# MgAlInO4 (R3m): finding the share of In replaced by Sc that gives a target density

At which share of In replaced by Sc does the density of MgAlInO4 (R3m) come to 4.4 g/cm³, within 0.1 g/cm³? This is determined here by calculations with PBEsol, carried out in VASP. Only the settings 0, 33.3, 66.7 and 100 % were available for the runs.

At 66.7 %, the first calculation gives a value of 4.0 g/cm³.

This is too low, and a single run does not show which direction to go, so a second run is made at 100 %. It gives 3.5 g/cm³.

From the last two runs, a linear estimate puts the target at about 40 %. The closest setting available is 33.3 %, and there the result is 4.4 g/cm³.

This meets the target of 4.4 g/cm³ within the tolerance, so the search stops after three runs.